We want to find the strain along [001] under uniaxial stress at which TiRh (P4/mmm) has a density of 8.449 g/cm³, allowing a tolerance of 0.005 g/cm³. The calculations use r2SCAN in GPAW. The available settings for this search are -3, -1.5, 0, +1.5 and +3 %, so the answer has to be taken from these alone.

Starting at 0 %, we obtain 8.436 g/cm³.

With the value too low, the choice of the next setting follows from the fact that stretching a crystal usually lowers its density. Accordingly, -1.5 % is tried next, and it yields 8.449 g/cm³. The run at -1.5 % gives 8.449 g/cm³, which meets the target of 8.449 g/cm³. In total, two runs were needed.